The aim is to find the biaxial strain in the (11-20) plane at which the density of ZnS (wurtzite) comes to 4.173 g/cm³, within 0.010 g/cm³, using Stillinger-Weber calculations in LAMMPS 22 Jul 2025. The accessible settings are limited to -3, -1.5, 0, +1.5 and +3 %, and no intermediate values can be run.

The search starts at 0 %, which gives 4.097 g/cm³. It is known that stretching a crystal usually lowers its density. With the current value too low, the search moves to −3 %, and the run returns 4.199 g/cm³.

Since the results at −3 % and 0 % bracket the target, −1.5 % is tried next and gives 4.145 g/cm³. Results for the neighbouring settings −3 % and −1.5 % lie on either side of the target of 4.173 g/cm³, and both miss the tolerance. Closest is −3 %, which gives 4.199 g/cm³. A linear estimate between the two puts the target at about −2.3 %.